The aim is to find which of 12 crystals of space group I4/mmm has a density of 8.0 g/cm³, within 0.2 g/cm³. The density is calculated with MEAM in LAMMPS, one candidate at a time.

The mean atomic mass of each candidate is known beforehand and appears in the table below.

| candidate | mean atomic mass (u) |
|---|---|
| Fe4Ni | 56.41 |
| AlCo2Ni | 50.89 |
| Al5Ni4 | 41.08 |
| Ni2Pd | 74.60 |
| FePd3 | 93.78 |
| Fe2Ni | 56.79 |
| V3Ni2 | 54.04 |
| Pd | 106.42 |
| Al3Fe4 | 43.48 |
| Co5Ni4 | 58.83 |
| Ni | 58.69 |
| TiAl3 | 32.20 |

In earlier results for crystals of space group I4/mmm, candidates with a higher mean atomic mass have mostly had a higher density. This is used here to narrow the choice.

The first calculation, for Co5Ni4, yields a density of 8.9 g/cm³. The value is above the target. The next candidate therefore has a lower mean atomic mass: AlCo2Ni, at 50.89 u, gives 7.3 g/cm³. Joining the last two results with a straight line points to a mean atomic mass of about 54.36 u. Among those still untried, V3Ni2 (54.04 u) is nearest, and its result is 7.1 g/cm³. The result for V3Ni2 went in the opposite direction to what the rule of thumb suggests, so the mean atomic mass is not the whole story. We go on with the search. As the result falls short of the target, we turn to a crystal with a higher mean atomic mass, namely Ni (58.69 u), which yields 8.8 g/cm³. A straight line through the last two results puts the target at a mean atomic mass of about 56.50 u. Of the candidates left, Fe4Ni (56.41 u) comes nearest, and it gave 8.0 g/cm³. This crystal is therefore the one that was looked for, and the search ends here.